## Biaxial strain in the (110) plane as a control parameter for the energy of the first bright exciton of Zr2SiGeO8 (I-4m2)

The aim was to identify the biaxial strain in the (110) plane at which Zr2SiGeO8 (I-4m2) has an energy of the first bright exciton of 6.681 eV, within 0.006 eV. To this end, G0W0+BSE calculations were carried out with VASP. Prior to these calculations, all structures were relaxed at the r2SCAN level. The available settings are restricted to -1, 0, +1 and +2 %.

The search was started at 0 %, where 6.697 eV was found. The value was too high. To establish the direction of the change, a further run was carried out at +1 %, which gave 6.668 eV. No setting was found that meets the tolerance. The results for 0 % and +1 %, two neighbouring settings, lie on either side of 6.681 eV. With 6.668 eV, +1 % comes closest. Interpolating linearly between the two results gives an estimate of about +0.6 %.